The search covers 10 crystals that contain scandium, of which one with a band gap of 3.91 eV, to within 0.10 eV, is required. Each candidate is calculated individually with PBE in Quantum ESPRESSO. The candidates, together with their mean nearest-neighbour distances from earlier calculations, are listed below.

| candidate | structure | mean nearest-neighbour distance (Å) |
|---|---|---|
| LaScAl2O6 | Imm2 | 1.97 |
| ScInO3 | P3m1 | 2.13 |
| ScAlGaN3 | Imm2 | 2.09 |
| ScTaN2F2 | P-4m2 | 2.02 |
| Sc4InN5 | I4/m | 2.21 |
| ScS | rock salt | 2.61 |
| Sc2Al3GaIn2O12 | R3 | 1.95 |
| Y2ScInN4 | R3m | 2.36 |
| Sc3AlIn2N6 | C2/m | 2.19 |
| ScAlN2O8 | C2 | 1.47 |

Previous results for crystals that contain scandium indicate that the band gap is mostly smaller where the mean nearest-neighbour distance is larger. This relation informs the selection.

The first calculation, for Y2ScInN4, gives a band gap of 0.88 eV. Since the value falls short of the target, the next candidate should have a smaller mean nearest-neighbour distance. The choice falls on ScAlN2O8 (1.47 Å), which gives 3.93 eV. The result matches the target of 3.91 eV, so this crystal is the one sought.